**Picking one of the tellurium-doped crystals by its change in volume per atom**

Our task is to find a crystal. It should have a change in volume per atom of 2.19 %, within 0.05 %. The candidates are 13 tellurium-doped crystals, and we calculate them one by one with Stillinger-Weber in LAMMPS.

Before we start, let us look at what is known. Earlier calculations provide the distance to the site's neighbours of each candidate. The table lists them.

| candidate | crystal structure | defect | mean distance to neighbours (Å) |
|---|---|---|---|
| CdHgS2 | P6_3mc | Te-doped, cell of 32 atoms | 2.702 |
| Cd2SeS | P3m1 | Te-doped, cell of 36 atoms | 2.725 |
| Cd6Se5S | P3m1 | Te-doped, cell of 36 atoms | 2.741 |
| CdS | zinc blende | Te-doped, cell of 32 atoms | 2.712 |
| Cd4Se3S | Cm | Te-doped, cell of 32 atoms | 2.726 |
| CdSe | zinc blende | Te-doped, cell of 32 atoms | 2.751 |
| CdHgSeS | P3m1 | Te-doped, cell of 36 atoms | 2.730 |
| Cd6SeS5 | Cm | Te-doped, cell of 24 atoms | 2.713 |
| ZnCdSeS | P3m1 | Te-doped, cell of 36 atoms | 2.667 |
| Cd5Se2S3 | R3m | Te-doped, cell of 30 atoms | 2.722 |
| Cd4Hg2SeS5 | Cm | Te-doped, cell of 36 atoms | 2.724 |
| CdZnS2 | P3m1 | Te-doped, cell of 36 atoms | 2.637 |
| Zn2SeS | P-4m2 | Te-doped, cell of 32 atoms | 2.593 |

Here is a useful pattern from earlier results. Among tellurium-doped crystals, the change in volume per atom is mostly smaller when the distance to the site's neighbours is larger. This guides the search.

We start with Te-doped Cd4Hg2SeS5. The calculation gives 1.75 %.

The result is below what we want. We turn to Te-doped CdHgS2, which has a smaller distance to the site's neighbours of 2.702 Å. Its calculation gives 1.96 %.

A straight line through the last two results puts the target at a distance to the site's neighbours of about 2.678 Å. Of the remaining candidates, Te-doped ZnCdSeS comes nearest (2.667 Å), and it gives 2.05 %.

The value lies below the target. The next candidate should have a smaller distance to the site's neighbours. Te-doped CdZnS2 has 2.637 Å, and it gives 2.26 %.

This search ends without finding the wanted crystal. The results so far narrow the distance to the site's neighbours down to a range. The search rule narrows it in the same way. That range runs from 2.637 Å to 2.667 Å. No untried candidate has a distance to the site's neighbours inside it. The closest we came was Te-doped CdZnS2, at 2.26 %.